Looking for the shear strain between [001] and [110] that gives Li2O (antifluorite) the wanted minimum direct gap

We want the minimum direct gap of Li2O (antifluorite) at 7.02 eV, within 0.01 eV, and need the shear strain between [001] and [110] that gets us there. Method: HSE06, program: the unnamed code. The crystal structures were relaxed beforehand with r2SCAN. The available settings are limited to 0, +2.25, +4.5 and +6.75 %, and the answer must be sought among these.

We started at 0 % and got 7.16 eV.

Since the first run already used an extreme setting and its value was too high, the search can only move one way. +2.25 % is next and gives 7.13 eV.

That moved toward the target but fell short, so a run further on at +4.5 % gives 7.08 eV.

From a straight line through the two latest results, the target should be near +7.2 %. At +6.75 %, the closest option, the result is 7.02 eV.

This falls within the tolerance of the target, and the search ends after four runs.